**Crystals of four elements: selection by volume per atom**

Among 15 crystals of four elements, a crystal with a volume per atom of 19.411 Å³, to within 0.700 Å³, was sought. Candidates were calculated one after another with PET-MAD-S 1.6+D3(BJ), using UPET. The mean atomic mass of each candidate was already known and is listed in the following table.

| candidate | structure | mean atomic mass (u) |
|---|---|---|
| AlIn2As2P | Cm | 72.91 |
| Ca2ZrSnO6 | P4/mmm | 38.61 |
| GaInCu2S4 | I-42m | 54.98 |
| BaAuTeF | P4/nmm | 120.22 |
| Al8Te4Se3S | P3m1 | 62.20 |
| Ga2In2Sb3As | Cm | 101.16 |
| Al2GaInS6 | R3 | 43.09 |
| ZrHfTiS6 | R3 | 56.66 |
| K2CdCl2F2 | P4/mmm | 42.79 |
| ZrHf3Sn4S16 | P2/m | 67.27 |
| SnPbBiP | R3m | 141.47 |
| AlGa3In2As6 | C2 | 76.28 |
| Bi2Sb2Te3Se3 | Pm | 128.12 |
| Zn2HgTe2Se | Imm2 | 110.92 |
| H4CSN2 | Pnma | 9.51 |

The choice of candidates was guided by earlier results for crystals of four elements, in which the volume per atom was mostly larger where the mean atomic mass was higher. Starting with Zn2HgTe2Se, the calculation gave 28.211 Å³. As the value exceeded the target, the next candidate was Al8Te4Se3S, whose mean atomic mass was lower at 62.20 u. The result was 27.493 Å³. To lower the result, a candidate with a lower mean atomic mass was selected, namely H4CSN2 (9.51 u). It gave 10.461 Å³. A linear estimate based on the last two results gave a mean atomic mass of about 37.20 u. The candidate Ca2ZrSnO6, with 38.61 u, was closest and resulted in 13.333 Å³. As the value fell short of the target, the next candidate was ZrHfTiS6, whose mean atomic mass was higher at 56.66 u. The result was 21.295 Å³. By a linear estimate from the two latest results, the target corresponds to a mean atomic mass of about 52.39 u. The closest remaining candidate, GaInCu2S4 at 54.98 u, yielded 19.528 Å³. This crystal satisfied the requirement of 19.411 Å³, and the search closed after six runs.